**Screening crystals that contain gallium by estimated Vickers hardness**

Our search covers 14 crystals that contain gallium. The target is an estimated Vickers hardness of 10.4 GPa with a tolerance of 0.6 GPa. Each step is one calculation with PET-MAD-S 1.6 in UPET. The mean nearest-neighbour distance of each candidate has been calculated before. These results are collected below.

\begin{tabular}{lr}
\hline
candidate & mean nearest-neighbour distance (Å) \\
\hline
Al3Ga3PN5 (P3m1) & 1.9553 \\
Al2GaSb2As (I-4m2) & 2.5782 \\
AlGa2Sb3 (I-4m2) & 2.6632 \\
AlGa2In3N6 (Cm) & 1.9854 \\
Al2GaInN4 (Pm) & 1.9252 \\
Ga2In2SbAs3 (R3m) & 2.5350 \\
Al5GaN6 (P31m) & 1.8930 \\
GaIn2AsP2 (Cm) & 2.4496 \\
AlGa3InSb5 (R3m) & 2.6737 \\
Ga2In2SbAsP2 (P1) & 2.4645 \\
AlGa2InSb4 (R3m) & 2.6805 \\
GaIn2N3 (I-4m2) & 2.0645 \\
AlGaIn6P8 (P1) & 2.4611 \\
Ga2BN3 (R3) & 1.7125 \\
\hline
\end{tabular}

We can make use of earlier results for crystals that contain gallium. In those, the mean nearest-neighbour distance and the estimated Vickers hardness mostly move in opposite directions, so a larger mean nearest-neighbour distance points to a lower estimated Vickers hardness. The first candidate is AlGa2In3N6, which gives 12.0 GPa. That is too high, so next we pick a crystal with a larger mean nearest-neighbour distance: GaIn2AsP2, at 2.4496 Å. It gives 5.2 GPa. A linear estimate from the last two results points to a mean nearest-neighbour distance of about 2.0946 Å. Among the remaining crystals, GaIn2N3 is closest at 2.0645 Å, and it yields 10.4 GPa. We are now within the tolerance, so this is the crystal the search was meant to find.